Suppose we need a crystal with a band gap of 0.6 eV, within 0.1 eV, and we have 10 crystals of space group P3m1 to choose from. The band gap is calculated with AM05 in VASP, one candidate at a time. The geometry of each crystal was taken from a previous relaxation, which used PBE as its method.

To guide the search, we use the mean atomic mass, which is already known for every candidate and is listed in the following table.

```
candidate    mean atomic mass (u)
AlGaAsN                      46.4
TiCo6Si3Sn3                  64.8
TiCo6Si3Pb3                  85.2
YScAl2N4                     30.5
LiInTeSe                     82.1
Ge11Pb                       83.8
LiYTeSe                      75.6
ZrSiC2                       35.8
Si7GeC8                      22.8
TiCo6Si3Ge3                  54.1
```

Earlier work on crystals of space group P3m1 shows a trend that helps here, since a higher mean atomic mass tends to come with a smaller band gap. Following this trend, we can pick the next candidate more sensibly.

1. The first candidate is TiCo6Si3Ge3, and the calculation gives a band gap of 0.0 eV.
2. To bring the value up toward the target, we pick a crystal with a lower mean atomic mass, namely ZrSiC2 with 35.8 u. It yields 0.6 eV.

With this result we have found the crystal we were after, and no further calculations are needed. In total, the search for 0.6 eV took two runs.